In this exercise we look for the share of Ba replaced by Sr at which BaS (rock salt) has a longitudinal speed of sound of 4.912 km/s, within 0.040 km/s. The calculations are done with PBEsol in Quantum ESPRESSO 7.5. We are restricted to the settings 0, 25, 75 and 100 %, and no other runs can be performed.

The first run, at 100 %, gives 5.160 km/s. The value from the first run, made at an extreme setting, is too high. Because no setting lies further out on that side, the search must turn toward the others, and the next run, with 25 %, gives 4.468 km/s. If the last two results are joined by a straight line, the target falls at about 73 %. We calculate at 75 %, the available setting nearest to it, and get 4.892 km/s. Since this is close enough to the target of 4.912 km/s, no further runs are needed.